## Step by step: screening crystals that contain indium for their effective hole mass

The task is to pick, from 11 crystals that contain indium, the one whose effective hole mass is 0.263 mₑ within 0.060 mₑ. We work through the candidates one by one, using PBEsol in GPAW 26.7.0. Before we start, it helps to look at the minimum direct gap of each candidate, which is known from earlier calculations.

| candidate | minimum direct gap (eV) |
|---|---|
| Al2InSb3 (Cm) | 0.6 |
| Al2In2SbP3 (Amm2) | 0.6 |
| LuIn2BiO6 (P-3m1) | 1.9 |
| AlIn3AsP3 (Aem2) | 0.8 |
| NbInO4 (Cmmm) | 2.1 |
| AlInS3 (R3c) | 1.7 |
| LiInTe2 (P3m1) | 0.9 |
| In2BrCl (Amm2) | 1.0 |
| Li2AlInS4 (I-4) | 2.9 |
| Ga3In5Se8 (C2) | 0.6 |
| Al3InSb2As2 (Amm2) | 0.3 |

Among crystals that contain indium, earlier results show that the effective hole mass is mostly larger when the minimum direct gap is larger. This guides our choice of candidate.

1. First up is AlInS3, for which we obtain 0.650 mₑ.
2. The result is above the target. Following the rule of thumb, we move to a smaller minimum direct gap and choose In2BrCl (1.0 eV), which gives 0.255 mₑ.

We are now close enough to the target of 0.263 mₑ, and this crystal is the one we wanted.